At which pressure does the lattice parameter c of ZrRu2MoN2 (P4mm) come to 8.313 Å, within a tolerance of 0.005 Å? To answer this, a series of LDA calculations was run in VASP 6.6.1. Calculations are available only at 0, 2, 4, 6 and 8 GPa, so the answer can be given only in terms of these settings.

The first run, at 4 GPa, gives 8.338 Å.

It is established that pressure usually shortens the lattice parameters. As the value found up to this point is too high, the search continued at 6 GPa, where the calculation gave 8.311 Å.

Since this agrees with the target of 8.313 Å within the tolerance, no further runs are needed.